We want the pressure at which Sc3InN4 (C2/m) has a density of 5.408 g/cm³, with a tolerance of 0.008 g/cm³. Each run is a PBE calculation in VASP. Only the following settings can be used in a run: 0, 1.5, 3, 4.5 and 6 GPa.

At 0 GPa, the first run gives 5.326 g/cm³.
At this point the result is too low. It is known that pressure raises the density. Applying this, the next setting is 3 GPa, and the run gives 5.409 g/cm³.
No further runs are needed, because this value is within the tolerance. In total, the search took two runs.